Among 15 crystals that contain indium, we seek a crystal whose band gap equals 1.95 eV to within 0.09 eV. Candidates are calculated one after the other with PBE, using SIESTA 5.4.2. All calculations use structures relaxed beforehand with LDA. The candidates are listed below with their mean atomic mass, which is known beforehand.

```
candidate	mean atomic mass (u)
GaIn2N3 (P3m1)	57
In2Si3O9 (P6_3/mcm)	33
In3Ag2Au (Amm2)	126
InHO2 (Pnnm)	37
InAgAuPd (F-43m)	132
Al5In2 (C2/m)	52
In6Sb5As (P3m1)	114
AlIn4As2P3 (R3m)	73
ScAlInN3 (C2/m)	38
Y3In5N8 (Cmm2)	60
Al3In3Sb5P (P3m1)	89
InTlCo4 (P-6m2)	92
Sc2InN3 (P3m1)	41
Al4InSbAs4 (Imm2)	64
Ga2In2Sb3F3 (R3)	79
```

In earlier results for crystals that contain indium, the mean atomic mass and the band gap mostly move in opposite directions, a higher mean atomic mass corresponding to a smaller band gap. This trend directs the search. Starting with In2Si3O9, one obtains 2.36 eV. This is too high, so a crystal with a higher mean atomic mass is taken next: Sc2InN3, with a mean atomic mass of 41 u. It gives 1.96 eV. This crystal is therefore the one sought, and the search ends.